Which of 10 crystals that contain osmium reaches a heat capacity at 300 K of 21.9 J/(K·mol of atoms) within 0.1 J/(K·mol of atoms)? We answer this by calculating each candidate in turn with PET-OMAD-S in UPET. The following table collects the mean nearest-neighbour distance of the candidates, taken from earlier calculations.

\begin{tabular}{lr}
\hline
candidate & mean nearest-neighbour distance (Å) \\
\hline
Al8RuOs3 (Immm) & 2.5928 \\
Ti3RuOs2 (P-3m1) & 2.6436 \\
LuOs2Si2 (I4/mmm) & 2.5262 \\
OsSi (P2\_13) & 2.3775 \\
OsTe2 (Pa-3) & 2.6538 \\
OsS2 (Pa-3) & 2.2793 \\
OsRe (Pmma) & 2.6927 \\
LaOs2Si2 (I4/mmm) & 2.5605 \\
OsSi (CsCl type) & 2.5412 \\
OsSe2 (Pa-3) & 2.4646 \\
\hline
\end{tabular}

Earlier results for crystals that contain osmium show that those with a larger mean nearest-neighbour distance mostly have a higher heat capacity at 300 K. This guides the choice of candidates. The first candidate is Ti3RuOs2, and its heat capacity at 300 K comes out as 23.1 J/(K·mol of atoms). The result exceeds the target. We therefore pick OsSe2, whose mean nearest-neighbour distance is smaller at 2.4646 Å, and obtain 23.4 J/(K·mol of atoms). The rule of thumb fails for OsSe2, whose result moves away from the target, showing that the mean nearest-neighbour distance does not settle everything. The search proceeds. Since the value lies above the target, we choose a smaller mean nearest-neighbour distance and calculate OsS2 (2.2793 Å), which gives 21.2 J/(K·mol of atoms). A linear estimate from the last two results suggests a mean nearest-neighbour distance of about 2.3383 Å. Among those left, OsSi (P2_13) is closest with 2.3775 Å. Its result is 21.9 J/(K·mol of atoms). This crystal is the one the search looks for, so it ends here.